# Adjusting biaxial strain in the (001) plane to reach a target volume per atom in TaNbIr2 (P4/mmm)

We want the biaxial strain in the (001) plane at which TaNbIr2 (P4/mmm) has a volume per atom of 15.57 Å³, with a tolerance of 0.03 Å³. Each run is a PBEsol calculation in VASP. Only the following settings can be used in a run: -1.6, -0.8, 0, +0.8 and +1.6 %.

The first setting tried is −1.6 %, which gives 15.33 Å³. The next run uses 0 % and gives 15.59 Å³. This choice follows from two facts: the value so far is too low, and stretching a crystal usually gives it more volume. This result is within the tolerance, and the search ends after two runs. Exactly 15.57 Å³ would lie at about −0.123 %, by interpolation between the runs.